Biaxial strain in the (001) plane required for a given net spin moment per atom of TaCo5IrMo (Amm2)

Calculations with PBE in Quantum ESPRESSO are used to find the biaxial strain in the (001) plane that brings the net spin moment per atom of TaCo5IrMo (Amm2) to 0.24 μB within 0.01 μB. Only the following settings can be evaluated: 0, +1, +2 and +3 %.

A first calculation at 0 % yields 0.21 μB.

The opening run was placed at the end of the range and returned a value below the target. This leaves candidate settings on one side only. The run at +1 % follows and yields 0.24 μB.

The result is close enough to the target, and the search stops after two runs.